# Uniaxial stress of Al2GaAs2P (P3m1) as a function of strain along [0001] under uniaxial stress

At which strain along [0001] under uniaxial stress does the uniaxial stress of Al2GaAs2P (P3m1) come to −1.296 GPa, within 0.100 GPa? I used PBE calculations in GPAW to find out. I can only run the calculation at the following settings: -1, -0.5, +0.5 and +1 %.

My first run was at +1 %, and the result is 1.281 GPa. The current value is too high. From physics, more stretching needs more tensile stress. The next setting is therefore −0.5 %, and there the value is −0.642 GPa. A straight line through the last two runs reaches the target at about −1.01 %. The nearest setting available is −1 %, which gives −1.292 GPa. With this result the search is finished, after three runs in total.